Screening crystals with the half-Heusler structure for a target minimum optical phonon frequency

The task is to find, among 10 crystals with the half-Heusler structure, one with a minimum optical phonon frequency of 177.6 cm⁻¹ to within 2.0 cm⁻¹. I run r2SCAN in VASP 6.6.1 for one candidate after another.

From earlier calculations I already have the bulk modulus for every candidate:

```
candidate  bulk modulus (GPa)
ZrCoAs                    164
TaFeSb                    190
ScPdSb                    109
MnPtSb                    119
ScNiBi                     99
HfNiSn                    139
YPdBi                      86
PtRhSi                    233
VNiSi                     191
NiRuSi                    208
```

Earlier results for crystals with the half-Heusler structure show that those with a higher bulk modulus mostly have a higher minimum optical phonon frequency. I use this to choose the next candidate.

I start with VNiSi, which gives 273.6 cm⁻¹.

Too high, so I move to a lower bulk modulus and pick ScNiBi (99 GPa). The result is 177.3 cm⁻¹.

This crystal meets the target, and I end the search.